**Pressure as a route to a target lattice parameter a in ZnSbAsO (P4/nmm)**

Calculations with r2SCAN in VASP 6.6.1 serve to find the pressure that brings the lattice parameter a of ZnSbAsO (P4/nmm) to 3.829 Å, to within 0.006 Å. Calculations are available only at 0, 3, 6 and 12 GPa, so the answer must be chosen from these settings.

Starting at 3 GPa gives 3.860 Å. It is known that pressure usually shortens the lattice parameters. The present value is too high, so the search moves to 12 GPa and obtains 3.782 Å. From a linear estimate based on the last two runs, the target should lie near 6.6 GPa. The run at 6 GPa, the nearest available setting, gives 3.831 Å. The result is within the tolerance, which ends the search after three runs.

The following table summarizes every run in the sequence in which it was carried out.

```
pressure (GPa)  a (Å)
3               3.860
12              3.782
6               3.831
```